This problem asks for the share of S replaced by Se that brings the lattice parameter a of Li3PS4 (I-42m) to 5.45 Å, within 0.02 Å. Each run is an LDA calculation in the unnamed plane-wave code. Only the settings 0, 25, 50, 75 and 100 % are available for the runs.

At 75 %, the first calculation yields 5.74 Å. The result lies above the target, and one run alone does not indicate the direction of change. A second run at 25 % gives 5.55 Å. Since the last step went the right way but fell short, the next run is at 0 %. It yields 5.46 Å. The result agrees with the target of 5.45 Å within the tolerance, so the search is complete after three runs.